We want to find the biaxial strain in the (0001) plane at which NiTe (NiAs type) has a minimum optical phonon frequency of 33.3 cm⁻¹, give or take 1.0 cm⁻¹. To get there, we run SevenNet-l3i5 in SevenNet. We can only run it at -1.5, -1, -0.5 and 0 %, so those are the settings to pick from.

Our first run is at 0 %, and it comes out at 12.7 cm⁻¹.

Too low on the first try, and that was at the end of the range, so there is nothing further in that direction. We go to -1 %, which comes out at 33.3 cm⁻¹.

So we're within the tolerance, and that ends the search.